The mean nearest-neighbour distance of VBiC2 (P6_3mc) depends on the biaxial strain in the (0001) plane, and LDA runs in CP2K are used to find where it reaches 1.9912 Å, within 0.0010 Å. The set of permitted settings is limited to -2.4, -1.2, 0, +1.2 and +2.4 %.

The first run, at +1.2 %, gives 2.0051 Å.

It is known that stretching a crystal usually moves its atoms apart. As the value so far is too high, 0 % is the appropriate next setting. It yields 1.9979 Å.

Drawing a straight line through the last two results puts the target near -1.1 %. The next run uses -1.2 % and gives 1.9909 Å.

This is within the tolerance of the target, and the search ends after three runs.